## Finding the biaxial strain in the (010) plane that gives TaAlO4 (Pbcn) a chosen minimum direct gap

Using PBEsol in the unnamed code, we look for the biaxial strain in the (010) plane that gives TaAlO4 (Pbcn) a minimum direct gap of 3.46 eV, within 0.01 eV. Calculations are available only at the following settings: -1.6, -0.8, 0, +0.8 and +1.6 %.

Starting at 0 %, we find 3.41 eV.

Since the value is too low and a single run gives no direction, a further run follows at −0.8 %. It gives 3.38 eV.

A straight line through the last two runs reaches the target at about +1.33 %. The nearest setting available is +1.6 %, which gives 3.46 eV.

This lies within the tolerance of the target, so the search ends after three runs.